**Locating a target band gap within a set of crystals that contain silicon**

The aim was to identify, among 8 crystals that contain silicon, a crystal whose band gap is 1.2 eV to within 0.2 eV, with each candidate calculated in turn by HSE06 in VASP.

The following table collects the mean nearest-neighbour distances of the candidates, which are known from earlier calculations.

```
candidate           mean nearest-neighbour distance (Å)
TiSiO4 (P6_3mc)                                    1.65
SiSn (zinc blende)                                 2.60
ZrHfSiGeO8 (I-4m2)                                 1.75
Si7Sn (Pmm2)                                       2.38
Si3N4 (P31c)                                       1.72
Si2GeO6 (C2)                                       1.63
Si7Ge (Pmm2)                                       2.36
CdSiO3 (R-3)                                       1.87
```

The choice among the candidates is guided by earlier results for crystals that contain silicon, in which a larger mean nearest-neighbour distance mostly came with a smaller band gap.

For the first candidate, Si2GeO6, the calculation gives 6.8 eV. The value lies above the target, and the next candidate, Si7Sn, has a larger mean nearest-neighbour distance of 2.38 Å. It yields 0.8 eV. A linear estimate from the last two results places the target near a mean nearest-neighbour distance of 2.33 Å. The closest remaining candidate is Si7Ge, with 2.36 Å. It gives 1.1 eV. As this value agrees with 1.2 eV within the tolerance, this is the crystal sought, and the search ends here.